For NiAuSn (I4/mmm), the strain along [100] under uniaxial stress is to be found at which the transverse strain equals 0.29 % within 0.05 %. Runs are made with PBEsol in the unnamed plane-wave code. Runs are limited to the following settings: -1.5, -0.75, +0.75 and +1.5 %.

The first run, at +1.5 %, gives -0.50 %.
Because a crystal that is stretched in one direction usually shrinks across it, a value that is too low indicates on which side the search should continue. Accordingly, -0.75 % is tried next, and 0.26 % is obtained.
With this result inside the tolerance, the search is complete after two runs.